Searching crystals that contain carbon for a given density of states near the Fermi level

This section searches 8 crystals that contain carbon for a density of states near the Fermi level of 0.129 states/eV per atom, with a tolerance of 0.010 states/eV per atom. The calculations use PW91 in ABINIT and proceed candidate by candidate. The structures used here come from an earlier relaxation with PBE.

The table below lists the mean atomic masses of the candidates, which are already known.

```
candidate  structure  mean atomic mass (u)
VAlC2           P3m1                  25.5
SrAg4TeC         R3m                  94.1
SrAu4TeC         R3m                 145.0
Si6SnC           R3m                  37.4
MoC          WC type                  54.0
TiWCN            R3m                  64.4
SiC        NiAs type                  20.0
TiMoCN           R3m                  42.5
```

The choice is guided by a trend seen in earlier results for crystals that contain carbon. In these, the density of states near the Fermi level is mostly higher where the mean atomic mass is higher.

1. For TiMoCN, the first candidate, the calculation yields 0.393 states/eV per atom.
2. Too high a result points to a crystal with a lower mean atomic mass. The choice is SiC, with 20.0 u. It yields 0.122 states/eV per atom.

With this result the target is met within the tolerance. This crystal is the answer, and the search took two runs.